# Choosing the share of S replaced by Se that gives ZnS (rock salt) a target density

Suppose we need ZnS (rock salt) with a density of 5.027 g/cm³, within 0.060 g/cm³. Which share of S replaced by Se achieves this? Calculations with BEEF-vdW in VASP 6.6.1 will tell. Calculations are available only at the following settings: 0, 16.7, 50, 83.3 and 100 %.

A first calculation at 50 % returns 5.402 g/cm³. The value is too high, but one result does not show the direction. A second run at 0 % gives 4.768 g/cm³. Next, a straight line through the two latest points suggests about 20 %. The nearest available choice, 16.7 %, yields 5.000 g/cm³. With this result inside the tolerance, the search ends after three runs.